Calculations with PET-OMat-S in UPET are carried out at several settings of biaxial strain in its plane in order to determine where the mean nearest-neighbour distance of GeBi2Te4 (single layer) reaches 3.050 Å, within 0.001 Å. Calculations are available only at the following settings: 0, +1, +2 and +3 %.

The first run, at 0 %, gives 3.034 Å. At this stage the result is too low. It is known that stretching a crystal usually moves its atoms apart. The search therefore moves to +1 %, where the calculated value is 3.041 Å.

A linear estimate based on the last two results places the target near +2.3 %. The run is made at the closest available setting, +2 %, and yields 3.050 Å. The deviation from 3.050 Å is within the tolerance. The search is therefore complete after three runs.